Looking among 9 crystals that contain oxygen for a volume per atom of 11.97 Å³ within 0.20 Å³. Volume per atom is calculated for one candidate at a time, with BLYP in VASP 6.6.1.

Candidates and their known mean atomic mass:

\begin{tabular}{lrr}
\hline
candidate & structure & mean atomic mass (u) \\
\hline
FeO & rock salt & 35.9 \\
CuO & I4/mmm & 39.8 \\
KNbO3 & cubic perovskite & 36.0 \\
ZrO2 & P4\_2/nmc & 41.1 \\
HfIn4SiO6 & C2 & 63.5 \\
MgO & rock salt & 20.2 \\
MnO & rock salt & 35.5 \\
BaTiO3 & P4mm & 46.6 \\
TiO2 & P4\_2/mnm & 26.6 \\
\hline
\end{tabular}

In earlier results for crystals that contain oxygen, the volume per atom is mostly larger when the mean atomic mass is higher. This is used to pick candidates. Start with HfIn4SiO6. Its volume per atom is 16.44 Å³. This is too high, so a crystal with a lower mean atomic mass is taken next: CuO, whose mean atomic mass is 39.8 u. It gives 9.99 Å³. The last two results, joined by a straight line, reach the target at a mean atomic mass of approximately 47.1 u. The next candidate is therefore BaTiO3 (46.6 u), giving 14.35 Å³. Linear estimate from the last two results: mean atomic mass about 42.9 u. Closest remaining is ZrO2, at 41.1 u, giving 11.99 Å³. This crystal lies within tolerance of the target, and the search is complete.